The question is which of 13 crystals of space group P6_422 has a mean nearest-neighbour distance within 0.030 Å of 1.986 Å. Calculations with PET-MAD-S 1.6 in UPET are made for one candidate after another. The candidates and their known mean atomic masses are listed below.

| candidate | mean atomic mass (u) |
|---|---|
| CdTe | 120.00 |
| CrSi2 | 36.06 |
| ZnO | 40.69 |
| NbCu2 | 73.33 |
| TaAg2 | 132.23 |
| TaSi2 | 79.04 |
| VSi2 | 35.70 |
| TaRu2 | 127.70 |
| MgTe | 75.95 |
| ZnTe | 96.49 |
| TaIr2 | 188.46 |
| TaAl2 | 78.30 |
| SiO2 | 20.03 |

Within crystals of space group P6_422, earlier results show a trend. Those whose mean atomic mass is higher mostly have a mean nearest-neighbour distance that is larger. This trend guides which candidate is taken next. The search starts with TaAl2, which gives 2.717 Å. Since the result is too high, SiO2 is chosen next for its lower mean atomic mass of 20.03 u. It yields 1.609 Å. A straight line through the last two results puts the target at a mean atomic mass of about 39.86 u. Of the crystals left, ZnO comes nearest (40.69 u) and gives 2.004 Å. This value is within the tolerance. The search thus ends after three runs with this crystal.